I want to find which of 15 crystals that contain chlorine has a longitudinal speed of sound of 2.482 km/s, within 0.100 km/s. I calculate the longitudinal speed of sound for one candidate at a time with PBE in the unnamed code.

The mean atomic mass is already known for every candidate and is listed below.

\begin{tabular}{lr}
\hline
candidate & mean atomic mass (u) \\
\hline
Li6MnCl8 (Fm-3m) & 25.35 \\
SrClF (P4/nmm) & 47.36 \\
BaClF (P4/nmm) & 63.93 \\
NaLi3H8Cl4O4 (C2/m) & 12.88 \\
Sr2SiN2Cl2 (C2/m) & 43.18 \\
Cs2HfCl6 (Fm-3m) & 73.00 \\
Cs2TiCl6 (Fm-3m) & 58.49 \\
LiGaAsCl (I2\_12\_12\_1) & 46.76 \\
Rb2TaCl6 (Fm-3m) & 62.73 \\
Cd2AgCCl (P4/mmm) & 76.03 \\
K2WCl6 (Fm-3m) & 52.75 \\
Rb2WCl6 (Fm-3m) & 63.05 \\
Pb2BrClF2 (P4mm) & 94.62 \\
Cs2WCl6 (Fm-3m) & 73.60 \\
NaCl (rock salt) & 29.22 \\
\hline
\end{tabular}

From what I have seen before for crystals that contain chlorine, the longitudinal speed of sound tends to fall as the mean atomic mass rises. I pick candidates on that basis.

I started with Cs2WCl6 and got 1.944 km/s.

The result is below the target, so I picked Rb2WCl6, with a lower mean atomic mass of 63.05 u. Result: 2.211 km/s.

By a straight line through the last two points, the target lies at a mean atomic mass of about 52.34 u. Of the candidates left, K2WCl6 is closest with 52.75 u. It gives 2.526 km/s.

Good enough: this crystal meets the target, and it took three runs.